### Screening crystals that contain cadmium for a given minimum direct gap

To find a minimum direct gap of 1.31 eV, within 0.10 eV, among 16 crystals that contain cadmium, I ran PBEsol calculations in GPAW for one candidate after another. The table below gives the formation energy of the candidates, taken from earlier calculations.

| candidate | formation energy (eV/atom) |
|---|---|
| CdHgS2 (Cm) | −0.43 |
| ScCdPS (R3m) | −0.83 |
| Cd3Te3O10 (P2_1) | −1.12 |
| CsCd4P3 (P4/mmm) | −0.19 |
| K4CdAs2 (R-3m) | −0.39 |
| BaCdF4 (R-3m) | −2.94 |
| CsCdBr3 (P6_3/mmc) | −1.41 |
| Mg2Cd3Te3Se2 (Cm) | −0.67 |
| Zn2Cd3S5 (Cm) | −0.70 |
| ZnCd3Sn2O8 (Pm) | −1.41 |
| Zn3CdSe4 (Pm) | −0.63 |
| Cd4TeSe2S (P-42m) | −0.52 |
| CdHgSnTe4 (I-4) | −0.20 |
| CdSe (P6_3mc) | −0.57 |
| CaZnCd2O4 (Amm2) | −1.54 |
| Cs2CdSnBr5Cl (Amm2) | −1.40 |

Among crystals that contain cadmium, a higher formation energy has generally gone together with a smaller minimum direct gap in earlier results. The selection here is guided accordingly.

For the first candidate, CsCd4P3, the minimum direct gap comes out as 0.45 eV.

That is too low, so the next candidate should have a lower formation energy: Zn2Cd3S5, at −0.70 eV/atom. It gave 1.27 eV.

This crystal is therefore the one that was sought.